The task is to find, among 12 crystals of space group P-42m that contain nitrogen, one with a volume per atom of 12.72 Å³, give or take 0.20 Å³. Each candidate is calculated in turn with PBE in CP2K. Each candidate comes with a known mean atomic mass:

```
candidate  mean atomic mass (u)
Sc2GaInN4                 41.31
YScAl2N4                  30.48
ScAl2InN4                 33.72
Y2ScAlN4                  38.22
YGa2InN4                  49.90
YAlGa2N4                  38.92
AlGa2SbN4                 43.03
YAl2InN4                  39.21
Y2GaInN4                  52.30
GaInB2N4                  32.77
Al2GaInN4                 36.82
Al2InBN4                  29.45
```

In earlier results for crystals of space group P-42m that contain nitrogen, those with a higher mean atomic mass mostly had a larger volume per atom. This rule shapes which candidate comes next.

The first candidate is Sc2GaInN4. Its volume per atom comes out at 14.30 Å³. This is above the target. A candidate with a lower mean atomic mass should help, and ScAl2InN4 has one, at 33.72 u. Its result is 12.84 Å³. With 12.84 Å³, ScAl2InN4 is the crystal we were looking for. It took two runs to find it.